### Reaching a wanted mean nearest-neighbour distance in Ba2MnRuBi4 (I-4m2): a scan of the biaxial strain in the (001) plane

Using MACE-MPA-0 in MACE 0.3.16, we search for the biaxial strain in the (001) plane that gives Ba2MnRuBi4 (I-4m2) a mean nearest-neighbour distance of 3.0995 Å, within 0.0010 Å. At settings other than 0, +0.5, +1 and +1.5 %, no runs could be done.

We start at 0 %, which gives 3.0968 Å.

Up to this point the value was too low. It is known that stretching a crystal usually moves its atoms apart, so the search moved to +1 % and obtained 3.1083 Å.

The runs at 0 % and +1 % enclose the target, so we continue at +0.5 % in between. This gives 3.1025 Å.

The target of 3.0995 Å lies between the results for 0 % and +0.5 %, which are neighbours among the available settings. Neither result is within the tolerance, so the search found no matching setting. The nearest is 0 % at 3.0968 Å, and linear interpolation puts the target at about +0.24 %.

All of these runs are collected in the following table in the order they were carried out.

| strain (%) | mean nearest-neighbour distance (Å) |
|---|---|
| 0 | 3.0968 |
| 1 | 3.1083 |
| 0.5 | 3.1025 |